A target band gap among crystals of four elements

The task is to find which of 12 crystals of four elements has a band gap of 1.70 eV, within 0.10 eV. The band gap is calculated for one candidate at a time with RPBE in Quantum ESPRESSO. A prior relaxation with r2SCAN provided the crystal structures for these calculations.

Already known for every candidate is the mean atomic mass, listed here:

| candidate | mean atomic mass (u) |
|---|---|
| ZrHfPb2O6 (P4mm) | 78.01 |
| ScInSi2O7 (C2) | 29.81 |
| Al3Ga3SbAs5 (Cm) | 65.54 |
| KLiTa2O6 (R3) | 50.39 |
| ZrTi6TaSi8 (Pmm2) | 49.00 |
| Ga3In2SbAs4 (Cm) | 86.03 |
| Y2PTe2S (P-3m1) | 82.67 |
| ScCr2CuS4 (P4/mmm) | 42.59 |
| CsLaNb2O7 (P4/mmm) | 51.78 |
| HfTiSi2O8 (P2) | 34.21 |
| Na3AgC2O6 (P-6m2) | 24.74 |
| HfTi2TaSi4 (Pmmm) | 70.94 |

Among crystals of four elements, a higher mean atomic mass mostly goes with a smaller band gap, according to earlier results. This guides the choice of candidates. First calculated is KLiTa2O6. Its band gap comes out as 3.11 eV. With the value too high, Al3Ga3SbAs5 follows, with a higher mean atomic mass of 65.54 u. It yields 0.64 eV. The last two results define a straight line that meets the target at a mean atomic mass of about 59.04 u. The nearest remaining candidate, CsLaNb2O7 at 51.78 u, yields 1.68 eV. This crystal is the one that was looked for, and the search ends after three runs.